The question is which of 10 crystals of three elements has a band gap of 1.28 eV, within 0.06 eV. The band gap was calculated for one candidate at a time, with MS2 in VASP 6.6.1. These values refer to structures relaxed beforehand with PBEsol.

Below, the candidates are listed with their mean atomic mass, known in advance.

```
candidate         mean atomic mass (u)
Hf3CN (R-3)                        112
LaRhSn (P-62m)                     120
TaNb3Bi4 (Pmm2)                    162
CsPbCl3 (Pnma)                      89
GeSiC2 (R3m)                        31
TiMo3Ge8 (Pm)                       76
B5As2P3 (R3m)                       30
TiSi3C4 (P-4m2)                     23
ReMoO6 (P4/mmm)                     47
MgGeAs2 (Pna2_1)                    62
```

The choice of the next candidate is guided by earlier results for crystals of three elements, in which a higher mean atomic mass mostly coincided with a smaller band gap.

The first candidate is GeSiC2, with a calculated band gap of 0.55 eV. Since the result is below the target, I chose a crystal with a lower mean atomic mass, namely TiSi3C4 (23 u), which gave 1.33 eV. This crystal is accordingly the one that was being looked for, and no further candidates need to be examined.